The task was to find the thickness of a film with (110) faces that brought the electron affinity of NaNO2 (Imm2) to 3.052 eV, within 0.010 eV. Calculations were done with revTPSS in VASP. Structural relaxation had been done separately, with r2SCAN. The available runs covered 6.1, 9.1, 12.1 and 15.2 Å and no other settings.

Starting at 6.1 Å, we obtained 2.789 eV. Because the first run, at an extreme setting, already gave a value that was too low, the search could only move in one direction. 12.1 Å came next and gave 3.025 eV. Moving further in the same direction, we ran at 15.2 Å and obtained 3.053 eV. This was within the tolerance, and the search ended after three runs.